Which of 11 crystals that contain barium has a band gap of 0.68 eV, within 0.10 eV? The band gap is calculated for one candidate at a time with PW91 in SIESTA. Structural relaxation had been carried out earlier with PBE.

For all candidates the mean atomic mass is available in advance:

```
candidate,structure,mean atomic mass (u)
Ba6SiGeI4,Fdd2,119.36
Ba2Pd4Si3P,P4mm,81.56
Ba2LaIrO6,Fm-3m,70.18
BaSrHfPbO6,F-43m,70.66
BaSrHfSnO6,F-43m,61.81
BaPd2As2,I4/mmm,100.00
KBa4Sb3O,I4/mcm,107.74
Ba3SrSn4O12,P-42m,58.32
BaSc2Si2O8,P-3c1,31.65
Ba2Pd4Bi3P,P4mm,135.83
BaSrZr2O6,Fm-3m,50.34
```

In earlier results for crystals that contain barium, those with a higher mean atomic mass have mostly shown a smaller band gap. The search makes use of this. Starting with BaSrHfSnO6, one obtains 3.64 eV. With the result above the target, Ba6SiGeI4 follows, having a mean atomic mass of 119.36 u, which is higher. Its result is 0.62 eV. This crystal meets the target within the tolerance and is the one sought, found after two runs.